The task was to find the biaxial strain in the (001) plane that brought the mean nearest-neighbour distance of Ni3Ag3Sn2 (Amm2) to 2.653 Å, within 0.001 Å. Each run was a PBEsol calculation done in VASP 6.6.1. We could only run calculations at -3, -2, -1 and 0 %, so we limited the search to these settings.

We started at 0 % and got 2.659 Å. At this point the value was too high. We knew that stretching a crystal usually moves its atoms apart, so we chose -2 % as the next setting, on the side that this pointed to. It gave 2.653 Å. That result fell within the tolerance of the target, and we ended the search after two runs.